Searching crystals of three elements for a target bulk modulus

We seek a crystal among 14 crystals of three elements with a bulk modulus of 120.49 GPa, within 4.00 GPa. The bulk modulus is computed for one candidate at a time. The calculations use SevenNet-0+D3(BJ) in SevenNet 0.13.0.

The formation energies below are taken from earlier calculations, one per candidate.

| candidate | structure | formation energy (eV/atom) |
|---|---|---|
| LiLuF4 | P2/c | -3.7884 |
| Al4SbAs3 | Cm | -0.3396 |
| LiInO2 | P4_12_12 | -1.7622 |
| TiSiO4 | F-43m | -2.8975 |
| TaGaO4 | C2/m | -2.4888 |
| Sb2Te2S | R3m | -0.1826 |
| ZrHf3Se8 | P-42m | -1.1961 |
| CuInS2 | Ama2 | -0.5193 |
| NaTa3O8 | Pmmn | -2.7746 |
| Zn3CdO4 | Cm | -1.3529 |
| Al2SeS | P-6m2 | -0.7831 |
| Mo4TeSe7 | Pm | -0.6896 |
| GaIn4P5 | R3m | -0.1948 |
| Sb4Te5Se | Cm | -0.1690 |

Among crystals of three elements, a higher formation energy mostly goes with a lower bulk modulus. Earlier results show this. We use it to pick the next candidate. The first candidate is Al2SeS. Its bulk modulus comes out as 20.45 GPa. The value falls short of the target. We pick a lower formation energy. TiSiO4 has -2.8975 eV/atom and yields 118.75 GPa. That is the crystal we wanted. The search took two runs.